On the biaxial strain in the (0001) plane required for a given volume per atom of AlGa2InO6 (R3)

To find the biaxial strain in the (0001) plane at which AlGa2InO6 (R3) has a volume per atom of 10.84 Å³ (within 0.02 Å³), I ran a series of PBE calculations in VASP 6.6.1. No settings other than 0, +1, +2 and +3 % can be used for the runs.

At 0 %, the calculation gives 10.43 Å³. At this point the result is too low. It is known that stretching a crystal usually gives it more volume, so the search moves to +1 %. This gives 10.56 Å³. Drawing a straight line through the two most recent points puts the target near +3.2 %, so the next run is at +3 %, the closest setting available, and it yields 10.84 Å³. That is close enough to the target of 10.84 Å³, and the search concludes after three runs.